Using rev-vdW-DF2 in CP2K, we calculate the density of states near the Fermi level of 15 crystals of space group P-6m2 one after the other until one of them comes within 0.010 states/eV per atom of 0.207 states/eV per atom. We took the structures as relaxed with PBE and did not relax them again. The table below lists the mean atomic mass of each candidate, which is already known.

| candidate | mean atomic mass (u) |
|---|---|
| SiBC | 17.0 |
| Zn6GaSb | 73.0 |
| GaTl6Sb | 177.2 |
| Ru3Mo | 99.8 |
| GaIn6Sb | 110.1 |
| GaAg6Sb | 104.8 |
| TaW2N3 | 98.4 |
| Sc4AlGeC2 | 37.9 |
| ZnBC | 29.4 |
| Ta4AlGeC2 | 105.9 |
| Mg6GaSb | 42.2 |
| GaBC | 30.8 |
| Hf4AlGeC2 | 104.7 |
| Zr4AlGeC2 | 61.1 |
| Nb2MoCN2 | 53.6 |

To choose among the candidates, we relied on a trend seen in earlier results for crystals of space group P-6m2: a higher mean atomic mass mostly comes with a higher density of states near the Fermi level. For Hf4AlGeC2, the first candidate, the calculated density of states near the Fermi level is 0.362 states/eV per atom. The result is above the target. We therefore pick Zn6GaSb, whose mean atomic mass is lower at 73.0 u, and obtain 0.372 states/eV per atom. Zn6GaSb did not behave as the rule of thumb predicts, so the mean atomic mass is not all that counts. The search continues from here. Since the value is too high, the next choice is GaBC, with a lower mean atomic mass of 30.8 u. Its result is 0.262 states/eV per atom. To bring the value down, we take SiBC, which has a lower mean atomic mass (17.0 u). This gives 0.208 states/eV per atom. This is within the tolerance of the target value, so this crystal is the one we wanted and no further candidates need to be checked.